Lattice parameter a of Mo (bcc) as a function of share of Mo replaced by Ta

For Mo (bcc), the share of Mo replaced by Ta is varied until the lattice parameter a lies within 0.0080 Å of 3.2808 Å. The lattice parameter a at each setting is calculated with PBEsol in Quantum ESPRESSO 7.5. Runs are available only at 0, 25, 50, 75 and 100 %.

At 75 %, the starting point, the result is 3.2376 Å.

This is too low, and one run does not show which way to go, so a second run is made at 50 %. It gives 3.1965 Å.

That moved away from the target. The search turns to the other side, at 100 %, giving 3.2819 Å.

This meets the target of 3.2808 Å within the allowed deviation. No further runs are needed.